Among 12 aluminium-doped crystals, we search for one with a substitution energy of −1.7 eV, within 0.1 eV, calculating each candidate in turn with MACE-MPA-0+D3(BJ) in MACE.

From earlier calculations, the distance to the site's neighbours of each candidate is known. The values are as follows.

| candidate | crystal structure | defect | mean distance to neighbours (Å) |
|---|---|---|---|
| Te6Br2O11 | Cmcm | Al-doped, cell of 38 atoms | 1.7841 |
| MgZn2O3 | R3 | Al-doped, cell of 24 atoms | 1.8016 |
| HfGeO4 | I4_1/a | Al-doped, cell of 24 atoms | 1.8113 |
| ZnHgTeS | Pmm2 | Al-doped, cell of 32 atoms | 2.4800 |
| Hf2SnSe3S3 | P3m1 | Al-doped, cell of 36 atoms | 2.4790 |
| FeAg2SnS4 | Fmm2 | Al-doped, cell of 32 atoms | 2.2731 |
| MnBi2Te4 | – | Al-doped, sheet, cell of 28 atoms | 2.8804 |
| GaIn3Se2S2 | P3m1 | Al-doped, −3% biaxial strain in the (0001) plane, cell of 32 atoms | 2.4934 |
| ZnF2 | rutile | Al-doped, cell of 24 atoms | 1.8601 |
| Mg4Si3SnN8 | C2 | Al-doped, cell of 32 atoms | 1.8996 |
| Ga3InSb2As2 | P3m1 | Al-doped, +1.6% biaxial strain in the (0001) plane, cell of 32 atoms | 2.6027 |
| GaIn3O6 | R3 | Al-doped, cell of 40 atoms | 1.9671 |

Among aluminium-doped crystals, a larger distance to the site's neighbours mostly goes with a higher substitution energy, according to earlier results. The search uses this to pick its next candidate.

1. We begin with Al-doped Mg4Si3SnN8, which gives 1.1 eV.
2. Too high. We turn to Al-doped Te6Br2O11, whose distance to the site's neighbours is smaller at 1.7841 Å, and obtain −2.5 eV.
3. A straight line through the last two results puts the target at a distance to the site's neighbours of about 1.8098 Å. Of the remaining candidates, Al-doped HfGeO4 comes nearest with 1.8113 Å, and it gives −1.6 eV.

This is the crystal the search is after, found after three runs.